**Nb2CN (Amm2): adjusting share of C replaced by Si to reach a given volume per atom**

At what share of C replaced by Si does Nb2CN (Amm2) have a volume per atom of 12.2 Å³, to within 0.1 Å³? I find out with calculations in VASP, using r2SCAN. I can only run calculations at the following settings: 0, 33.3, 66.7 and 100 %.

At 0 % the result is 11.2 Å³. The first run used a setting at one end of the available range, and its result was too low. Only the settings on one side of it are left, so I run 33.3 % next. It gives 12.1 Å³. This meets the target of 12.2 Å³ within the tolerance, so no further run is needed.